The density of NbPb2BiO6 (Amm2) was to be brought to 7.403 g/cm³, within 0.010 g/cm³, by choice of the strain along [001] under uniaxial stress. The runs used PBE in VASP. The set of settings was fixed in advance at -2, -1, 0, +1 and +2 %, so runs could be made at these values only.

The search began at −2 %, which gave 7.546 g/cm³. Because stretching a crystal usually lowers its density and the value so far was too high, the setting −1 % was tried next. It gave 7.497 g/cm³. A linear estimate from the last two runs put the target at about +0.9 %. The run was made at +1 %, the nearest available, and gave 7.397 g/cm³. The result fell within the tolerance, and no further runs were needed.